Selecting a crystal with a target elastic constant C11 from crystals that contain strontium

The question addressed here is which of 9 crystals that contain strontium has an elastic constant C11 of 416.76 GPa, within 10.00 GPa. The elastic constant C11 is calculated with PBE in VASP 6.6.1 for one candidate at a time. For each of the candidates, the mean nearest-neighbour distance is known from previous calculations, as summarised in the table that follows.

```
candidate           mean nearest-neighbour distance (Å)
Sr3Se2S (P-6m2)                                    3.10
SrB6 (Pm-3m)                                       1.90
Sr2ZrHfO6 (P4/mmm)                                 2.24
SrHfAl2O6 (P4/mmm)                                 1.99
SrLi3GaTe4 (P-43m)                                 2.80
Ba2SrO3 (P-3m1)                                    2.72
SrMg2N2 (P-3m1)                                    2.29
SrHgN (P4_2/mmc)                                   2.39
SrTe (rock salt)                                   3.36
```

Previous results for crystals that contain strontium suggest an opposing trend: where the mean nearest-neighbour distance is larger, the elastic constant C11 is mostly lower, and the search draws on this.

Starting with SrTe, the calculation gives an elastic constant C11 of 75.10 GPa. This falls short of the target, and the search therefore turns to a crystal with a smaller mean nearest-neighbour distance, namely SrHfAl2O6 (1.99 Å). Its result is 345.84 GPa. The result lies below the target, so the next candidate should have a smaller mean nearest-neighbour distance. This is SrB6, whose mean nearest-neighbour distance is 1.90 Å, and it yields 413.66 GPa. The search therefore ends with this crystal, which matches the target of 416.76 GPa after three runs.